### Identifying a crystal with the target ionisation energy among films that contain tellurium

Among 10 films that contain tellurium, we look for one with an ionisation energy of 6.103 eV within 0.060 eV, calculating candidates one at a time with r2SCAN in VASP 6.6.1.

Values of mean nearest-neighbour distance for all candidates, taken from earlier calculations, are as follows.

| candidate | crystal structure | film | mean nearest-neighbour distance (Å) |
|---|---|---|---|
| HgTe(110) | zinc blende | 11.5 Å | 2.8010 |
| Cs2TeCl6(111) | Fm-3m | 18.1 Å | 2.8059 |
| Mg5Te3Se2(100) | C2/m | 9.2 Å | 2.7132 |
| BaSrTe2(001) | – | 13 Å, Ba at the surface | 3.3519 |
| PbTe(001) | rock salt | 16.1 Å | 3.1406 |
| YbTe(001) | rock salt | 15.6 Å | 3.1140 |
| BeCd4Te3Se2(010) | Cm | 4.3 Å | 2.5002 |
| AgInTe2(110) | I-42d | 4.5 Å | 2.7216 |
| Rb2TeCl6(111) | Fm-3m | 12.2 Å | 2.7621 |
| HgCdTe2(11-20) | R3m | 9.4 Å | 2.7844 |

Among films that contain tellurium, a larger mean nearest-neighbour distance has mostly gone with a lower ionisation energy in earlier results. The choice is guided by this.

1. For the first candidate, Cs2TeCl6(111), the ionisation energy is 6.201 eV.
2. Being too high, the result calls for a larger mean nearest-neighbour distance. PbTe(001), with 3.1406 Å, gives 4.757 eV.
3. Being too low, the result calls for a smaller mean nearest-neighbour distance. YbTe(001), with 3.1140 Å, gives 4.856 eV.

The search ended with no match. The guiding rule and the results so far place the mean nearest-neighbour distance of the wanted crystal between 2.8059 Å and 3.1140 Å. No untried candidate lies in this interval. Closest result: Cs2TeCl6(111), with 6.201 eV.